# Volume per atom of NbRuO4 (Cmmm) as a function of biaxial strain in the (010) plane

At what biaxial strain in the (010) plane is the volume per atom of NbRuO4 (Cmmm) equal to 11.36 Å³, within 0.02 Å³? r2SCAN calculations in VASP give the answer. The search is limited to -1, -0.5, 0, +0.5 and +1 %, as runs at other settings are not possible.

The search starts at 0 %, with a result of 11.20 Å³.

+1 % comes next, because stretching a crystal usually gives it more volume and the value so far is too low. It gives 11.37 Å³.

The result lies within the tolerance, so no further run is needed.

By interpolation, 11.36 Å³ itself corresponds to about +0.941 %.